The aim is to find the biaxial strain in the (11-20) plane at which ZnTe (wurtzite) has a volume per atom of 27.7 Å³, within 0.1 Å³. The volume per atom is calculated with PBEsol in VASP 6.6.1. The available settings are limited to -3, -1.5, 0, +1.5 and +3 %.

The search begins at 0 %, with a result of 28.0 Å³. The value so far is too high. Since stretching a crystal usually gives it more volume, the next setting is −3 %, which gives 27.0 Å³.

A linear estimate from the last two runs places the target near −0.9 %. The closest setting that can be run is −1.5 %, and it gives 27.5 Å³. No setting meets the target. The target lies between the results for the neighbouring settings −1.5 % and 0 %, but neither is within the tolerance. The closest is −1.5 %, with 27.5 Å³. Linear interpolation between the two results reaches 27.7 Å³ at about −0.9 %.